The search asks which of 10 crystals of space group P-3m1 has a volume per atom of 27.089 Å³, within 0.600 Å³. The volume per atom is calculated with PET-MAD-S 1.6 in UPET 0.3.1, one candidate at a time. The table below gives the mean atomic mass of each candidate, which was already known before the search began.

| candidate | mean atomic mass (u) |
|---|---|
| K2PtF6 | 43.03 |
| NbMo2N3 | 54.47 |
| Zr2TiN3 | 45.39 |
| LaY2Cd3 | 108.99 |
| Mg2CdAg3 | 80.77 |
| Cs2TiWI6 | 125.89 |
| In2AuSb3 | 131.98 |
| CaBe2P2 | 24.01 |
| Al2CuAg | 56.34 |
| HfTaAlC | 99.61 |

Among crystals of space group P-3m1, earlier results indicate that a higher mean atomic mass mostly goes with a larger volume per atom, so the search was steered by the mean atomic mass of each candidate.

The search begins with Al2CuAg, and the calculation gives 17.262 Å³. Since the value lies below the target, the search moves to a higher mean atomic mass and takes HfTaAlC (99.61 u), which yields 15.277 Å³. Contrary to the rule of thumb, HfTaAlC took the value further from the target. The mean atomic mass evidently does not decide the outcome by itself, and the search goes on. To bring the value up, the search turns to In2AuSb3, which has a higher mean atomic mass of 131.98 u. Its result is 26.750 Å³. With this the search ended, since this crystal meets the target of 27.089 Å³, after three runs in total.